In this example we want to find the biaxial strain in the (001) plane at which the volume per atom of NaMgAs (P4/nmm) comes to 22.46 Å³, within 0.05 Å³. We answer this with calculations using PBEsol in Quantum ESPRESSO. Only -2.25, -1.5, -0.75 and 0 % are available as settings for the runs, and any answer must be chosen from among them.

Our first calculation, at 0 %, yields 22.81 Å³. Because the current value is too high, we need to push it the other way. Here a basic physical fact helps: stretching a crystal usually gives it more volume. Following it, we choose −0.75 % and obtain 22.57 Å³. The value moved toward the target without reaching it, so we take a further step to −1.5 %. The result is 22.33 Å³. Since −1.5 % and −0.75 % are neighbours and the target 22.46 Å³ lies between their results, there is nothing left to try, and neither result is close enough. The best we can offer is −0.75 %, with 22.57 Å³. A straight line through the two results reaches the target at roughly −1.09 %.